## Search among crystals that contain fluorine for a target band gap

The target is a band gap of 1.207 eV, within 0.200 eV. The candidates are 13 crystals that contain fluorine. Each run uses PBE+D3(BJ) in VASP on one candidate. For each candidate, the formation energy is already known from previous calculations. The table collects these values.

| candidate | structure | formation energy (eV/atom) |
|---|---|---|
| SiPbN2F2 | Cmmm | -0.814 |
| HgIF | P-4m2 | -0.929 |
| CaGeF4 | P4/nmm | -2.954 |
| MgB2F8 | P-3m1 | -3.044 |
| TaSbF8 | C2/m | -2.638 |
| TaBiF8 | Cmmm | -2.746 |
| Ca2CdSnF8 | P4mm | -2.925 |
| CuSbCl2F2 | P4mm | -1.243 |
| SrCa2SnF8 | P4mm | -3.337 |
| LiBiNF | R3m | -1.028 |
| K4SrSe2F2 | P4/mmm | -1.704 |
| LuAgPF | R3m | -1.571 |
| Rb4SrSe2F2 | P4/mmm | -1.612 |

For crystals that contain fluorine, earlier results link formation energy and band gap. A higher value of one mostly comes with a lower value of the other. The choice of candidates follows this.

Candidate 1 is MgB2F8, with a band gap of 8.201 eV. The result is too high. So the search turns to a higher formation energy. The choice is SiPbN2F2, at -0.814 eV/atom. Its result is 0.000 eV. A linear estimate from the last two results gives a formation energy of about -1.142 eV/atom. The closest remaining candidate is CuSbCl2F2, with -1.243 eV/atom. Its result is 0.000 eV. This result is too low. A crystal with a lower formation energy is therefore next. This is K4SrSe2F2, with a formation energy of -1.704 eV/atom. It gives 1.216 eV. This is within the tolerance. This crystal is the one sought.